Tuning the density of SrLaCuO4 (I4mm) by biaxial strain in the (001) plane

The aim was to find the biaxial strain in the (001) plane at which the density of SrLaCuO4 (I4mm) reached 6.70 g/cm³, within 0.02 g/cm³. This was done with PBEsol calculations in VASP. Runs were possible at -3, -1.5, 0, +1.5 and +3 % and at no intermediate or further settings.

The first value obtained, at 0 %, was 6.51 g/cm³. At this stage the result was too low. It is known that stretching a crystal usually lowers its density, so the search moved to -1.5 %. There the value was 6.61 g/cm³. A straight line through the last two runs reached the target at about -2.8 %. The nearest available setting was -3 %, which gave 6.69 g/cm³. This met the target within the tolerance, which concluded the search.